# Tuning the volume per atom of SnGeSiC (R3m) by strain along [0001] under uniaxial stress

At which strain along [0001] under uniaxial stress does the volume per atom of SnGeSiC (R3m) reach 18.76 Å³, within 0.02 Å³? We answered this with calculations using MACE-MPA-0 in MACE 0.3.16. Calculations are available only at -2, -1, 0, +1 and +2 %, so the answer is limited to these settings.

Starting at 0 %, we obtain 18.85 Å³.

So far the result is too high. Because stretching a crystal usually gives it more volume, the search continued with −1 % and obtained 18.75 Å³.

The result falls within the tolerance, so no further runs are needed. In total the search took two runs.